# The lattice parameter c of Cd2TeS (R3m) as a function of pressure

Calculations with Stillinger-Weber, run in LAMMPS, were set up to find the pressure at which the lattice parameter c of Cd2TeS (R3m) reached 42.792 Å, give or take 0.020 Å. Only a fixed set of settings was available for the simulations: 0, 0.5, 1 and 1.5 GPa.

The first run, at 0 GPa, gave 43.026 Å. With the current value too high, the search drew on a basic fact: pressure usually shortens the lattice parameters. Following it, the next run was made at 1 GPa and gave 42.786 Å. This matched 42.792 Å closely enough, and the search was complete.